### Search for a target Debye temperature among crystals that contain tungsten

The aim is to identify, among 15 crystals that contain tungsten, a crystal whose Debye temperature is 608 K to within 10 K. Candidates are calculated one after another with PET-OMat-S using UPET. Earlier calculations give the following values of mean nearest-neighbour distance for the candidates.

```
candidate  structure  mean nearest-neighbour distance (Å)
Ta2W3CN4        Amm2                                 2.21
Nb3Co7W3         R3m                                 2.52
Ti3W5            R32                                 2.61
HfCrW2N2        P4mm                                 2.14
TaWCN           Pmm2                                 2.21
Ta5WC6          C2/m                                 2.22
HfTa4W2C7        R3m                                 2.22
KNbCdWO6       F-43m                                 2.18
WMoP2O10        P4mm                                 1.64
NaLiHfWO6         R3                                 2.02
HfWSi           P3m1                                 2.55
WMoO6         P6/mmm                                 1.92
W6Si2Ge        P-62m                                 2.60
Li2ZrWO6          R3                                 1.97
TaWMoN3           R3                                 2.20
```

Among crystals that contain tungsten, a larger mean nearest-neighbour distance has mostly gone with a lower Debye temperature in earlier results, and the search uses this as a guide. The first candidate is Nb3Co7W3, with a Debye temperature of 418 K. This result is too low. A crystal with a smaller mean nearest-neighbour distance is therefore next. This is NaLiHfWO6, with a mean nearest-neighbour distance of 2.02 Å. It gives 488 K. Too low, so the search moves to a smaller mean nearest-neighbour distance. WMoO6, with 1.92 Å, gives 606 K. The result is close enough to 608 K, so this is the crystal that was looked for. The search took three runs.